### Finding the strain along [1-100] under uniaxial stress that gives SiC (P6_3mc) a chosen volume per atom

For SiC (P6_3mc) we are looking for the strain along [1-100] under uniaxial stress that gives a volume per atom of 10.13 Å³, with a tolerance of 0.01 Å³. The calculations use LDA in CP2K. Keep in mind that runs are possible only at -1.6, -0.8, 0, +0.8 and +1.6 %, and at no other setting.

First we try 0 %. The result is 10.07 Å³.

Here the physics tells us where to go: stretching a crystal usually gives it more volume. Our value is too low, so we step to +0.8 % and get 10.13 Å³.

This result is close enough to the target of 10.13 Å³, which ends the search.